We want to find the biaxial strain in the (110) plane at which GeO2 (Fd-3m) has a strain normal to the plane of -1.46 %, give or take 0.20 %. The runs use PET-OMat-S in UPET. Only the settings -2, -1, +1 and +2 % can be computed, and the search is restricted to these values.

The first run, at -1 %, gives 1.00 %. The result so far is too high, and a crystal that is stretched in a plane usually gets thinner across it. On that basis the search continues with +2 %, which returns -1.85 %. With the target between the values at -1 % and +2 %, we choose +1 % next and obtain -0.94 %. This search finds no suitable setting. The results for +1 % and +2 % lie on opposite sides of -1.46 %, and neither is within the tolerance. The nearer is +2 %, at -1.85 %. If the result changes linearly between them, the target corresponds to about +1.6 %.